The question now is which of 12 crystals of two elements has a longitudinal speed of sound of 7.109 km/s, to within 0.200 km/s. I calculate the longitudinal speed of sound with MACE-MPA-0 in MACE 0.3.16, one candidate at a time. I start from the mean nearest-neighbour distance of the candidates, which is known from earlier calculations:

```
candidate    structure  mean nearest-neighbour distance (Å)
LiI          rock salt                                 3.03
Ge7Sn            P-43m                                 2.51
Ni2Au             Immm                                 2.54
Au2Se3            Fdd2                                 2.52
SiC               Imm2                                 1.76
HfN        zinc blende                                 2.10
Zr4N3              R3m                                 2.29
Mn3B              Cmcm                                 2.09
VRh3        Cu3Au type                                 2.70
HfOs         CsCl type                                 2.82
WMo          CsCl type                                 2.74
FeSn2           P4/mmm                                 2.75
```

Earlier results tell me that, for crystals of two elements, the longitudinal speed of sound mostly goes down when the mean nearest-neighbour distance goes up. This guides which candidate I try next. For Ge7Sn, the first candidate, I find 4.528 km/s. That is too low, so I turn to a crystal with a smaller mean nearest-neighbour distance: Mn3B, at 2.09 Å. It gives 7.224 km/s. This is near enough to 7.109 km/s, and I take this crystal as the one sought.